## Setting the mean nearest-neighbour distance of MgCd4Te5 (Imm2) by varying the biaxial strain in the (010) plane

The question is this. At which biaxial strain in the (010) plane does the mean nearest-neighbour distance of MgCd4Te5 (Imm2) reach 2.883 Å, within 0.001 Å? Calculations with MACE-MPA-0 in MACE will answer it. Runs are possible at 0, +1.2, +2.4 and +3.6 %, and at no other setting.

A first calculation at +2.4 % yields 2.874 Å.
The current value is too low. We recall that stretching a crystal usually moves its atoms apart. This points to +3.6 % as the next setting, and the calculation gives 2.883 Å.
This lies within the tolerance of the target, so the search ends.